The search looks among 11 tantalum-doped crystals for one with a substitution energy of 1.67 eV, within 0.20 eV. Each candidate is calculated in turn with PET-OMAD-S in UPET 0.3.1.

The distance to the site's neighbours of every candidate is known from earlier calculations. It is listed in the following table.

| candidate | crystal structure | defect | mean distance to neighbours (Å) |
|---|---|---|---|
| TiNbCN | P4/mmm | Ta-doped, cell of 32 atoms | 2.159 |
| Ba2Nb5O9 | P4/mmm | Ta-doped, cell of 32 atoms | 2.070 |
| Zr3NbC2N2 | R-3m | Ta-doped, cell of 32 atoms | 2.237 |
| NbCo3 | Cu3Au type | Ta-doped, cell of 32 atoms | 2.538 |
| IrWO5 | Amm2 | Ta-doped, cell of 28 atoms | 1.977 |
| YNbN2 | P6_3/mmc | Ta-doped, cell of 32 atoms | 2.217 |
| V3Pt | Pm-3n | Ta-doped, cell of 32 atoms | 2.804 |
| CaN2 | I4/mmm | Ta-doped, cell of 24 atoms | 2.367 |
| HfTi4N5 | R-3m | Ta-doped, cell of 40 atoms | 2.185 |
| IrWO4 | Cmmm | Ta-doped, cell of 24 atoms | 2.000 |
| ZrNi2Si2 | I4/mmm | Ta-doped, cell of 25 atoms | 2.942 |

For tantalum-doped crystals, earlier results link a larger distance to the site's neighbours with a higher substitution energy in most cases. The choice of the next candidate followed this rule.

The first candidate is Ta-doped Zr3NbC2N2. Its substitution energy is −0.20 eV. The value is too low. The search moves to a larger distance to the site's neighbours. Ta-doped V3Pt, with 2.804 Å, gives 0.21 eV. The result is too low. The next crystal, Ta-doped ZrNi2Si2, has a larger distance to the site's neighbours of 2.942 Å. It yields 1.62 eV. This crystal is the one sought. The search needed three runs in total.